The question addressed was at what strain along [11-20] under uniaxial stress the volume per atom of GaP (wurtzite) would be 19.943 Å³, with a tolerance of 0.010 Å³. It was answered by a series of PBEsol calculations in VASP. Only the settings -1, -0.5, 0, +0.5 and +1 % were accessible to the calculations.

Starting at 0 %, the calculation gave a value of 20.063 Å³. The current value was too high, and because stretching a crystal usually gives it more volume, the search turned to the side this implied. At -1 % the result was 19.946 Å³. The value was within the tolerance, so the search concluded after two runs.